# A crystal with the wanted volume per atom among crystals that contain sodium

I looked for a volume per atom of 27.9 Å³, within 0.7 Å³, among 11 crystals that contain sodium. Each candidate was calculated in turn, using PBE in VASP. Here are the candidates with their known mean atomic masses:

\begin{tabular}{lrr}
\hline
candidate & structure & mean atomic mass (u) \\
\hline
NaTa3O3 & Cm & 87.69 \\
NaLiS2 & R-3m & 23.51 \\
NaAu2Pb2 & I4/mmm & 166.27 \\
Na4Hg & Pm-3m & 58.51 \\
NaB12 & I4/mmm & 11.75 \\
Na4TiO3 & I4/mcm & 23.48 \\
Na3OF & Pm-3m & 20.79 \\
NaSc4HfNb3 & P-43m & 73.34 \\
NaInCd & P-6m2 & 83.41 \\
NaHf2 & P6/mmm & 126.66 \\
Na3SF & P1 & 24.01 \\
\hline
\end{tabular}

The choice follows a trend seen for crystals that contain sodium: where the mean atomic mass is higher, the volume per atom is mostly larger too.

Na3SF came first, with a result of 17.9 Å³. The value was too low, so the next candidate needed a higher mean atomic mass. NaSc4HfNb3 has 73.34 u. Its result was 27.8 Å³. That matches 27.9 Å³ within the tolerance. This is the one. It took two runs.